I want to find the biaxial strain in the plane normal to [001] at which the pressure of BP (zinc blende) reaches 2.83 GPa, within 0.40 GPa, using r2SCAN calculations in the unnamed code. Runs are possible at -1.02, -0.43, +0.57 and +2.36 % and at no other setting.

Starting at +0.57 %, I get -1.51 GPa.
Result is too low. From physics, stretching a crystal lowers the pressure in it. Next I ran -0.43 %, and it gave 1.17 GPa.
The last two runs, joined by a straight line, point to about -1.05 %. The closest I can take is -1.02 %, which gives 2.85 GPa.
This is within tolerance, so the search ends after three runs.